The biaxial strain in the (001) plane at which the mean nearest-neighbour distance of Al6PN5 (Cm) reaches 1.943 Å within 0.001 Å is sought. It is determined by MACE-MPA-0 calculations with MACE. The settings available for runs are limited to -3, -2, -1 and 0 %.

The calculation at -3 % yields 1.928 Å. It is known that stretching a crystal usually moves its atoms apart. With the current value too low, -1 % was therefore chosen next, and 1.938 Å was obtained. From a straight line through the last two results, the target is expected at about 0.0 %. The run at 0 %, the nearest possible, gives 1.943 Å. This result lies within the tolerance of the target value, so no further runs were made.